Goal: find, among 8 crystals that contain caesium, one with a maximum zone-centre phonon frequency without LO shift of 2245.69 cm⁻¹ (±30.00 cm⁻¹). Each candidate is calculated in turn with PBEsol in Quantum ESPRESSO. For all candidates the mean atomic mass is known already:

```
candidate           structure  mean atomic mass (u)
CsKSe            half-Heusler                  83.7
Cs2SnF6                 Fm-3m                  55.4
CsAu2Br3                 Cmcm                 127.8
CsZnSb                  P-6m2                 106.7
Cs3Sb2Cl9                P321                  68.7
Cs2LiIrC6N6             Fm-3m                  38.8
CsCdH3       cubic perovskite                  49.7
CsRbGe2Cl6                 Pm                  57.6
```

Earlier results for crystals that contain caesium show that a higher mean atomic mass mostly goes with a lower maximum zone-centre phonon frequency without LO shift, which guides the choice here. First candidate CsRbGe2Cl6, result 314.41 cm⁻¹. Fell short. Next, Cs2LiIrC6N6, whose mean atomic mass is lower at 38.8 u, gives 2226.54 cm⁻¹. It matches 2245.69 cm⁻¹, which ends the search after two runs.